Our question: at what strain along the line at right angles to a shortest lattice vector under uniaxial stress does the film height of GeBiSbTe4 (single layer) reach 10.91 Å, within 0.01 Å? We answer it with PBE calculations in GPAW. Keep in mind that we cannot pick any setting we like. Runs exist for 0, +1, +2 and +4 % and nothing else.

The first run is at 0 %. It gives 11.00 Å. The first run sat at the edge of the available settings. Its result was too high, so every remaining candidate lies on one side. We try +1 % and get 10.95 Å. Fit a straight line to the last two points. The target falls at roughly +1.8 %. So we run at +2 %, the nearest setting. We get 10.91 Å. That meets the tolerance. No further runs are needed.